Finding a target effective hole mass among crystals that contain fluorine

The question is which of 9 crystals that contain fluorine has an effective hole mass of 1.76 mₑ, within 0.04 mₑ. We calculate the effective hole mass one candidate at a time with PBE in VASP 6.6.1. Before these calculations, the structures were relaxed with a different method, PBEsol. For each candidate, the band gap from earlier calculations is listed below.

| candidate | structure | band gap (eV) |
|---|---|---|
| YOF | R-3m | 5.06 |
| CdF2 | P3_121 | 2.25 |
| Pb2OF5 | C2/m | 0.99 |
| BaF2 | Pnma | 7.15 |
| MgPbF4 | P4/mmm | 3.76 |
| Mg2CdPbF8 | I4/mmm | 3.85 |
| MgCdF4 | P4/mmm | 3.95 |
| SrZnPF | P4/nmm | 0.89 |
| PbF2 | Pnma | 4.32 |

The choice is guided by earlier results for crystals that contain fluorine, where a larger band gap usually came with a larger effective hole mass. Starting with Pb2OF5, we get an effective hole mass of 1.50 mₑ. That is too low, so we move to a crystal with a larger band gap: CdF2, at 2.25 eV. It gives 1.76 mₑ. This is the crystal we were looking for, so the search stops after two runs.